# Search over the strain along [0001] under uniaxial stress for a target transverse strain of InSb (wurtzite)

The aim was to find the strain along [0001] under uniaxial stress at which the transverse strain of InSb (wurtzite) reached −0.465 % within 0.050 %. This was determined from PBEsol calculations in VASP. The grid of settings comprised -2.4, -1.2, +1.2 and +2.4 % only.

Starting at −1.2 %, we obtained 0.271 %. The result was too high. It is known that a crystal that is stretched in one direction usually shrinks across it. The search therefore moved to +1.2 %, and this run gave −0.254 %. A straight line through the last two runs reached the target at about +2.2 %. The nearest available setting was +2.4 %, which gave −0.492 %. With this result inside the tolerance, the search ended.

Each calculation reported in this section appears in the table below, in the order in which it was run.

```
strain (%)  transverse strain (%)
−1.2                        0.271
1.2                        −0.254
2.4                        −0.492
```